Screening of crystals of space group C2/m for a given formation energy

Which of 10 crystals of space group C2/m has a formation energy of -2.9463 eV/atom, within 0.1000 eV/atom? Formation energy is calculated for one candidate at a time with r2SCAN in VASP 6.6.1.

For each candidate, the volume per atom from earlier calculations is listed below.

| candidate | volume per atom (Å³) |
|---|---|
| Sr2ScRuO6 | 12.748 |
| Sc2O3 | 12.132 |
| Ga3Ag2Sn | 19.102 |
| Sr2TaInO6 | 13.517 |
| Zr2SiGeO8 | 10.717 |
| Ge3SnTe4 | 28.029 |
| AlGa3Cu4O8 | 10.706 |
| Mg3Zn2Be3S8 | 17.126 |
| LaCN | 17.142 |
| Ti2Mo3 | 15.859 |

In earlier results for crystals of space group C2/m, volume per atom and formation energy mostly rise together: a larger volume per atom means a higher formation energy. This informs which candidate is tried. For Ge3SnTe4, the first candidate, the calculation gives -0.0570 eV/atom. Too high. Next candidate with a smaller volume per atom: LaCN (17.142 Å³), result -0.6992 eV/atom. The value is too high. Zr2SiGeO8, whose volume per atom is smaller at 10.717 Å³, is calculated next and gives -2.9141 eV/atom. The result matches -2.9463 eV/atom, so this crystal is the one sought. The search ends after three runs.